Calculations with LDA in VASP are made for one candidate at a time to find which of 11 crystals that contain lithium has a band gap of 0.594 eV to within 0.100 eV. For each candidate, the mean nearest-neighbour distance from earlier calculations is as follows.

| candidate | structure | mean nearest-neighbour distance (Å) |
|---|---|---|
| LiAuSb | half-Heusler | 2.7165 |
| LiLaSn2O6 | Pmm2 | 2.0743 |
| Li2Zn3Te4 | P-43m | 2.6282 |
| Li7TaO6 | R3 | 1.8864 |
| Li3Zn2SbO6 | C2/m | 2.0378 |
| LiBiF4 | R-3m | 2.1497 |
| Li4GeO4 | Cmcm | 1.8381 |
| LiGaSe2 | P-3m1 | 2.6059 |
| NaLi2As | Heusler | 2.7159 |
| Li2TaSbN4 | C2/m | 2.1200 |
| Li2NbSbO6 | R-3 | 1.9394 |

Earlier results for crystals that contain lithium show that those with a larger mean nearest-neighbour distance mostly have a smaller band gap. This guides the choice of candidates.

Run 1: Li3Zn2SbO6, 2.729 eV. Since the result is above target, LiGaSe2 is chosen for its larger mean nearest-neighbour distance of 2.6059 Å. It gives 0.533 eV. The value agrees with 0.594 eV within tolerance, which identifies this crystal as the one being searched for.